Runs with PBEsol in VASP determine the shear strain between [100] and [010] at which Cr3Fe3Ge2 (Amm2) has a mean nearest-neighbour distance of 2.4670 Å, within 0.0010 Å. Runs are possible at 0, +1.5, +3 and +4.5 % only.

The search begins at +1.5 %, which yields 2.4728 Å.
That exceeds the target. To learn which way to go, a second run at +4.5 % follows and returns 2.4635 Å.
A linear estimate from the last two runs puts the target near +3.4 %. The run at +3 %, the closest setting available, gives 2.4699 Å.
Between the neighbouring settings +3 % and +4.5 % the result passes 2.4670 Å, yet neither setting reaches the tolerance. The search reports +3 % as the closest, with 2.4699 Å, and estimates from a straight line that the target lies at about +3.7 %.

The following table gives all runs in the order in which they were made.

| strain (%) | mean nearest-neighbour distance (Å) |
|---|---|
| 1.5 | 2.4728 |
| 4.5 | 2.4635 |
| 3 | 2.4699 |